# Screening crystals of 5 elements by effective electron mass

Using PBE in CP2K, I calculate the effective electron mass of one candidate at a time until one of 9 crystals of 5 elements reaches 0.301 mₑ, within 0.010 mₑ.

The table shows the band gap of the candidates, taken from earlier calculations.

```
candidate       structure  band gap (eV)
Lu3ScAl2Ga2O12         R3           4.08
CsKBa4As2Br4         Imm2           1.10
Cd5PbTeSe2S3           Cm           0.64
Li2In2SiGe3O12         P1           2.62
ZrHf2Si4SnO16        Immm           2.03
NaLiSc4Au2O8          P-1           2.48
AlInSiGeO7             P1           2.73
Sr2CaGa3Si3H3          R3           0.49
YInSiGeO7              P1           3.06
```

Among crystals of 5 elements, a larger band gap mostly goes with a larger effective electron mass, as earlier results show. This tells me which candidate to try. The first candidate is ZrHf2Si4SnO16. Its effective electron mass comes out as 0.589 mₑ. That is too high, so I turn to a crystal with a smaller band gap: Sr2CaGa3Si3H3, whose band gap is 0.49 eV. It gives 0.256 mₑ. From the last two results, a straight line suggests a band gap near 0.70 eV. I take Cd5PbTeSe2S3, the nearest of those left at 0.64 eV, and obtain 0.297 mₑ. This crystal meets the requirement, so no further candidates need to be checked.